We want to know the biaxial strain in the (001) plane for which the band gap of Al4Bi2O9 (Pbam) comes to 2.547 eV within 0.006 eV. Calculations with PBEsol, carried out in SIESTA, will tell us. The calculations in this exercise can only be run at the following settings: -2.25, -1.5, -0.75 and 0 %.

The first calculation, at 0 %, yields 2.630 eV.

Since the first run already sat at an end of the range and came out too high, the search can only move the other way. -0.75 % gives 2.587 eV.

A straight line through the last two runs reaches the target at about -1.45 %. The nearest available setting is -1.5 %, and it gives 2.544 eV.

This lies within the tolerance of the target, so the search ends here.